**The density of crystals that contain hydrogen and the closest match to a target**

Of 10 crystals that contain hydrogen, one is sought whose density comes to 7.273 g/cm³, within 0.200 g/cm³. Each candidate is calculated in turn with PBE in VASP.

The mean atomic mass of each candidate is already known:

```
candidate          structure  mean atomic mass (u)
Mg2FeH6                Fm-3m                    12
LaLuH6                  R-3m                    40
HfH2                  I4/mmm                    60
Rb5H4Cl               I4/mmm                    47
NaZnH3      cubic perovskite                    18
Ni4HCl                  P2/m                    45
LaNdH6                  R-3m                    36
NaNb2HO6                  R3                    31
Cs2AsPH4O8                Pm                    31
Cs2SnH6O6                R-3                    32
```

The search is guided by a trend seen in earlier results for crystals that contain hydrogen: where the mean atomic mass is higher, the density is mostly higher as well.

For the first candidate, HfH2, the density comes out as 11.481 g/cm³. Too high, so the search moves to a lower mean atomic mass. The choice is LaLuH6, with 40 u, which gives 7.149 g/cm³. Its result meets the target of 7.273 g/cm³ within the tolerance, and the search among the crystals ends.